The question here is which thickness of a hydrogen-capped film with (110) faces gives SiC (zinc blende) a band gap of 2.468 eV, within 0.050 eV. It is answered by a series of PBEsol calculations in GPAW. All structures had first been relaxed using PBE, and these calculations start from the relaxed geometries. Calculations are available only at the settings 6.2, 10.8, 15.5 and 20.1 Å.

Starting at 20.1 Å, the calculation produces 1.458 eV. The result of the first run, made at an end of the range, is too low. Only settings on one side are left, and 15.5 Å comes next, giving 1.604 eV.

The last run came closer but fell short, so the setting is moved further, to 6.2 Å. This gives 2.446 eV. Since this value is within the tolerance of the target value, no further runs are needed.